Calculations with PBEsol in VASP locate the biaxial strain in the (100) plane that brings the volume per atom of Ta3VO10 (Pm) to 13.49 Å³, within 0.03 Å³. Results are available solely for -1.5, -0.75, 0, +0.75 and +1.5 %.

A first calculation at +1.5 % yields 13.68 Å³. The result is too high, and because stretching a crystal usually gives it more volume, the correction points toward 0 %. The run there gives 13.35 Å³. By a straight line through the two latest runs, the target lies at about +0.64 %, so +0.75 % is next, giving 13.51 Å³. This meets the target within the tolerance and concludes the search.